Aim: find the strain along [010] under uniaxial stress at which ReMoS4 (Cm) has a uniaxial stress of 2.33 GPa, within 0.20 GPa. The runs use PBE+D3(BJ) in VASP 6.6.1. We can run at -2.4, -1.2, +1.2 and +2.4 % and at no other settings.

A first calculation at -2.4 % comes out at -4.51 GPa.
Because more stretching needs more tensile stress, and the current value is too low, -1.2 % is the setting to try next. It gives -2.06 GPa.
On a straight line through the last two results, the target would lie at about +1.0 %. The nearest setting to hand is +1.2 %. It gives 1.63 GPa.
The value moved towards the target without reaching it, so we go further, to +2.4 %, and get 2.83 GPa.
Search ends without a match. The target of 2.33 GPa falls between the results for +1.2 % and +2.4 %, adjacent settings, and both miss by more than the tolerance. Best available: +2.4 %, giving 2.83 GPa. Linear interpolation puts the target at roughly +1.9 %.